Matching a desired shear modulus within crystals that contain tantalum

The question is which of 12 crystals that contain tantalum has a shear modulus of 67.79 GPa, within 8.00 GPa. Candidates were calculated one after another with MACE-MPA-0 using MACE 0.3.16. Values of the volume per atom, obtained in earlier calculations, are available for all candidates and are listed below.

```
candidate     structure  volume per atom (Å³)
TaSbO5               Cc                  12.2
TaVP2              Imm2                  14.4
Ta4FeTe4Se4       F-43m                  24.9
Ta4Al3C6       P6_3/mmc                  11.2
TaIr3        Cu3Au type                  15.1
TaNbSe5            C2/m                  28.3
TiTaMo2            P2/m                  16.4
TaAl3Ru2           P4mm                  14.6
Ta3Nb4VC2N6          Cm                  10.9
K6TaNbSe16           C2                  31.6
Li5TaS5            C2/m                  18.5
TaB2           P6_3/mmc                   9.7
```

In the search, use was made of the tendency, seen in earlier results for crystals that contain tantalum, of a larger volume per atom to go mostly with a lower shear modulus.

First, Ta4FeTe4Se4 was calculated, yielding a shear modulus of 28.12 GPa. This result is too low, so a candidate with a smaller volume per atom was taken next: Li5TaS5, with a volume per atom of 18.5 Å³. It gave 24.03 GPa. The calculation for Li5TaS5 contradicted the rule of thumb by moving away from the target. Other factors besides the volume per atom are therefore involved, and the search was continued. A crystal with a smaller volume per atom was needed after this low value, and TaVP2, at 14.4 Å³, was calculated, giving 132.04 GPa. According to a linear estimate, a volume per atom of about 16.8 Å³ is required. The nearest candidate left is TiTaMo2, at 16.4 Å³, which gave 68.03 GPa. The search was accordingly concluded, this crystal being the one that was looked for.